To find which of 14 crystals of two elements has a minimum direct gap of 1.6 eV within 0.2 eV, candidates are calculated singly with HSE06@PBE in GPAW. Before these calculations, all structures had been relaxed with r2SCAN+D3(BJ).

The candidates and their known mean atomic masses are:

| candidate | structure | mean atomic mass (u) |
|---|---|---|
| GaS | P-6m2 | 51 |
| BaI2 | P-62m | 130 |
| BaI2 | Pnma | 130 |
| SbI3 | P6_3 | 126 |
| SiBr4 | P2_1/c | 70 |
| Bi2Se3 | Pnma | 131 |
| InBr3 | C2/m | 89 |
| HgCl | I4/mmm | 118 |
| H2O | P4_2nm | 6 |
| AlTe | C2/m | 77 |
| InTe | C2/m | 121 |
| AsCl3 | P2_12_12_1 | 45 |
| Bi2Se3 | R-3m | 131 |
| InI3 | P2_1/c | 124 |

For crystals of two elements, earlier results link the mean atomic mass to the minimum direct gap: where the mean atomic mass is higher, the minimum direct gap is mostly smaller. The choice of candidates follows this. The first candidate is HgCl, with a minimum direct gap of 3.8 eV. The result exceeds the target. Bi2Se3 (Pnma), whose mean atomic mass is higher at 131 u, follows and gives 1.5 eV. The search ends with this crystal, which meets the target of 1.6 eV after two runs.